A search was made for the biaxial strain in the (100) plane at which the refractive index at 589 nm of TaP (I4_1md) equals 3.999 to within 0.020, using r2SCAN as implemented in VASP 6.6.1. Calculations are available only at -3, -1.5, 0, +1.5 and +3 %, so the search is confined to these settings.

The search begins at -3 %, where the value is 4.289. With the first run placed at one end of the range of settings and its result too high, the remaining candidates all lay on one side, and the following run, at -1.5 %, gave 4.155. The straight line connecting the two latest results crosses the target at about +0.2 %, and the nearest available choice, 0 %, gives 4.088.

From the last two runs, a linear estimate puts the target at roughly +2.0 %. The closest setting that can be used is +1.5 %, where the value is 4.028. The last step went in the right direction but not far enough, so the next calculation is made further on, at +3 %. It gives 3.949. The search thus closes without a match. The results at +1.5 % and +3 % lie on either side of the target of 3.999, with +1.5 % the nearer at 4.028, but neither is within the tolerance. Joining the two results by a straight line puts the target at approximately +2.1 %.

A summary of every run described above, listed in chronological order, is provided in the table below.

| strain (%) | refractive index at 589 nm |
|---|---|
| -3 | 4.289 |
| -1.5 | 4.155 |
| 0 | 4.088 |
| 1.5 | 4.028 |
| 3 | 3.949 |